To find out which strain along [010] under uniaxial stress brought the density of GeSn3O8 (Cmmm) to 6.639 g/cm³ (within 0.010 g/cm³), I did a series of calculations in UPET 0.3.1 with PET-OMAD-S. I was limited to runs at -1, 0, +1 and +2 %, so no intermediate settings were tried.

Starting at -1 %, I got 6.777 g/cm³. The result so far was too high, and stretching a crystal usually lowers its density. That pointed to 0 % as the next setting, which gave 6.724 g/cm³. From a linear estimate based on the last two runs, the target lay at about +1.6 %. I used +2 %, the nearest setting available, and got 6.616 g/cm³. Between 0 % and +2 % the result crossed the target, so I picked +1 % in that range. The result was 6.670 g/cm³. No setting hit the target. The results for +1 % and +2 %, which are neighbours among the available settings, bracketed 6.639 g/cm³, but neither was within the tolerance. The closest was +2 % at 6.616 g/cm³, and a straight line between the two results reaches the target at about +1.6 %.